## Selection of a crystal of prescribed surface energy from films with (11-20) faces

For 10 films with (11-20) faces, the surface energy is computed candidate by candidate with r2SCAN+rVV10 in the unnamed code until one reaches 0.204 J/m² within 0.040 J/m².

The mean nearest-neighbour distance of the candidates, known from previous calculations, is listed below.

```
candidate,crystal structure,film,mean nearest-neighbour distance (Å)
InCuO2(11-20),P6_3/mmc,8.4 Å,1.8924
LiNbO3(11-20),R3c,7.7 Å,1.8735
LaY4N5(11-20),R-3m,7.0 Å,2.2354
SrTa2O6(11-20),P-31m,10.6 Å,1.9717
Cs2TiBr3Cl3(11-20),R3m,14.8 Å,2.6751
ZnInAsTe(11-20),R3m,10.7 Å,2.5179
InGaZnO4(11-20),R3m,8.4 Å,1.9370
Al2PN(11-20),P3m1,7.0 Å,1.9558
MgZn2Te3(11-20),P3m1,8.9 Å,2.6218
NaBiO3(11-20),R-3,8.4 Å,2.1065
```

The selection is guided by earlier results for films with (11-20) faces: in these, the surface energy mostly falls as the mean nearest-neighbour distance rises.

For Al2PN(11-20), the first candidate, the calculated surface energy is 0.589 J/m². This is above the target, so the next candidate has a larger mean nearest-neighbour distance: NaBiO3(11-20), with a mean nearest-neighbour distance of 2.1065 Å. It gives 1.162 J/m². Contrary to the rule, the result for NaBiO3(11-20) is further from the target. Mean nearest-neighbour distance therefore does not fully control the result. Since the result is too high, the next candidate has a larger mean nearest-neighbour distance. MgZn2Te3(11-20), with 2.6218 Å, gives 0.419 J/m². The next candidate, Cs2TiBr3Cl3(11-20), has a larger mean nearest-neighbour distance of 2.6751 Å, chosen because the last result was too high. Its result is 0.199 J/m². This crystal meets the criterion. The search ends after four runs.